A target band gap among crystals that contain aluminium

Which of 11 crystals that contain aluminium has a band gap of 0.947 eV, within 0.070 eV? We calculate the band gap for one candidate at a time, with r2SCAN in the unnamed plane-wave code. We already know the mean nearest-neighbour distance of every candidate from earlier calculations. Here they are.

| candidate | structure | mean nearest-neighbour distance (Å) |
|---|---|---|
| YAlO3 | Pnma | 1.972 |
| AlGa2AsP2 | Imm2 | 2.376 |
| Sc3AlGaN5 | Imm2 | 2.131 |
| Hf3AlC | Cmcm | 2.395 |
| ZnAlSeN | R3m | 2.087 |
| Al2In2SbAs3 | Amm2 | 2.549 |
| TaAl3 | P4/mmm | 2.783 |
| Al2Cd3SnO8 | Cm | 1.976 |
| AlGa2InSb4 | P3m1 | 2.685 |
| TiAl3Co4 | Im-3m | 2.481 |
| AlGaSbP | I-4m2 | 2.472 |

We draw on earlier results for crystals that contain aluminium. In these, a larger mean nearest-neighbour distance mostly means a smaller band gap. That steers the choice.

First we calculate AlGa2AsP2. We get 1.818 eV. Too high. TiAl3Co4 has a larger mean nearest-neighbour distance, 2.481 Å. Its result is 0.000 eV. The linear estimate gives a mean nearest-neighbour distance of about 2.426 Å. Of the crystals left, Hf3AlC lies nearest, at 2.395 Å. We get 0.000 eV. We stop the search after three runs. The results and the rule behind the search say that the wanted crystal should have a mean nearest-neighbour distance between 2.376 Å and 2.395 Å. None of the untried candidates lies there. Among the crystals tried, AlGa2AsP2 comes closest, at 1.818 eV.